**Picking out one of the crystals of space group R3m by its effective hole mass**

The task is to pick, from 11 crystals of space group R3m, one with an effective hole mass of 0.58 mₑ, allowing 0.04 mₑ either way. The effective hole mass of each candidate is calculated with r2SCAN in VASP, one at a time. The structures themselves come from an earlier relaxation with PBE, not from the method used for the properties. Before starting, it helps to look at the band gap of the candidates, which earlier calculations have already provided.

```
candidate    band gap (eV)
Cd3Hg2SeS4           0.352
K2ReBr3Cl3           1.742
AlGa4P5              1.899
CdPbTe2              1.076
Zn3PbS4              1.059
InGaZnO4             1.557
Hf2Si3C5             1.034
YTlSeS               1.676
Zr2Si3C5             0.529
Ti2Si3C5             0.977
MgPb4Te2Se3          0.741
```

Among crystals of space group R3m, earlier results show that the effective hole mass is mostly larger when the band gap is larger. This guided which candidate we tried.

1. Our first choice is Zn3PbS4, with a calculated effective hole mass of 0.97 mₑ.
2. We need to bring the value down, so the next crystal should have a smaller band gap. We pick MgPb4Te2Se3 (0.741 eV) and get 0.18 mₑ.
3. From a linear estimate based on the last two results, a band gap of about 0.902 eV should reach the target. The best match left is Ti2Si3C5, at 0.977 eV, which gives 0.60 mₑ.

So this is the crystal that was sought, and the search ends at this point.